Goal: an in-plane stress of -6.5 GPa for Hf2TiCN2 (I4mm), within 0.6 GPa, set by biaxial strain in the (001) plane. All runs are MACE-MPA-0 calculations in MACE. Only the following settings are available for runs: -1, -0.5, +0.5 and +1 %.

Starting at -0.5 % gives -3.1 GPa.

More stretching needs more tensile stress. As the value is too high, -1 % is the next setting to try. It gives -6.4 GPa.

That meets the target within the tolerance. The search stops here after two runs.